Search over share of S replaced by Se for Li2S (antifluorite). Goal: volume per atom = 16.69 Å³ within 0.10 Å³. Runs: PBE, VASP 6.6.1. Runs are available only at 0, 25, 50, 75 and 100 %.

Run 1, at 0 %: 15.44 Å³.

Result of the first run is below the target. That run already sat at the limit of the range, so the search can only move one way. 50 % gives 16.72 Å³.

That meets the tolerance. No further runs needed.

Exactly 16.69 Å³ would lie near 48.8 %, interpolating between the runs.